The aim here is a mean nearest-neighbour distance of 2.1346 Å for GaBP2 (P-4m2), to within 0.0020 Å, by adjusting the biaxial strain in the (001) plane. Each trial is a calculation with PBEsol in Quantum ESPRESSO. The calculations can only be carried out at a fixed set of settings, namely 0, +1, +2 and +3 %.

A first calculation at 0 % yields 2.1034 Å.
It is known that stretching a crystal usually moves its atoms apart. Because the result obtained so far is too low, the next run uses +2 %, and it yields 2.1247 Å.
Drawing a straight line through the two most recent results points to about +2.9 %. We take the closest setting, +3 %, and get 2.1353 Å.
With this, the target of 2.1346 Å is met within the tolerance, and no further runs are needed.